**Searching among crystals that contain germanium for a target volume per atom**

Which of 10 crystals that contain germanium has a volume per atom of 24.5 Å³, within 0.7 Å³, is settled here by calculating the candidates one after another with LDA in SIESTA 5.4.2.

Listed below is the mean atomic mass of each candidate, which is already known.

<table>
<tr><th>candidate</th><th>structure</th><th>mean atomic mass (u)</th></tr>
<tr><td>SiGe3Sn4</td><td>P3m1</td><td>90</td></tr>
<tr><td>Si4Ge2PbC3</td><td>Imm2</td><td>50</td></tr>
<tr><td>NbSi4Ge4C</td><td>R3m</td><td>51</td></tr>
<tr><td>Si4GeSn2C3</td><td>Cm</td><td>46</td></tr>
<tr><td>Ge4Te2SeS</td><td>Pm</td><td>82</td></tr>
<tr><td>Sc4GeTe7</td><td>P-3m1</td><td>95</td></tr>
<tr><td>Ni3Ge</td><td>Cu3Au type</td><td>62</td></tr>
<tr><td>SiGeO4</td><td>I4_1md</td><td>27</td></tr>
<tr><td>GeSnBi2Se5</td><td>R3m</td><td>112</td></tr>
<tr><td>AuGe2SbTe5</td><td>P3m1</td><td>122</td></tr>
</table>

The choice of the next candidate draws on earlier results for crystals that contain germanium: there, a higher mean atomic mass mostly accompanies a larger volume per atom. With Ni3Ge as the first candidate, the result is 10.7 Å³. With the value too low, GeSnBi2Se5 follows, having a higher mean atomic mass of 112 u. It gives 26.9 Å³. Linear estimation from the last two results gives a mean atomic mass of about 105 u. Of the remaining crystals, Sc4GeTe7, at 95 u, lies nearest, and it yields 27.6 Å³. With Sc4GeTe7, the result departs from the target rather than approaching it, so mean atomic mass does not account for everything. The search proceeds. Since the value is too high, a crystal with a lower mean atomic mass is chosen next. This is Ge4Te2SeS, with 82 u, and it gives 24.2 Å³. With this result inside the tolerance, the search among crystals ends after four runs.